Our task is to locate the biaxial strain in the (0001) plane that brings the density of Si5Ge4Sn (R3m) to 4.06 g/cm³, within 0.01 g/cm³, by means of PBE calculations in VASP 6.6.1. Calculations are available only at the following settings: -1.6, -0.8, 0, +0.8 and +1.6 %.

The first run, at 0 %, gives 3.96 g/cm³. As the value found so far is too low and stretching a crystal usually lowers its density, the search continues with -1.6 %. The result at this setting is 4.06 g/cm³. This lies within the tolerance of the target, and the search ends here after two runs.